Dependence of the volume per atom of AlInP2 (P-4m2) on strain along [001] under uniaxial stress

For AlInP2 (P-4m2), the strain along [001] under uniaxial stress was sought at which the volume per atom equals 23.863 Å³ to within 0.008 Å³, using tblite 0.8.0 with GFN1-xTB. Only the settings 0, +0.8, +1.6 and +2.4 % can be used for the runs.

An initial calculation at 0 % resulted in 23.752 Å³.

Because stretching a crystal usually gives it more volume, a result that is too low indicates on which side the next setting lies. +1.6 % was therefore run, giving 23.860 Å³.

With this result inside the tolerance, the search was concluded after two runs.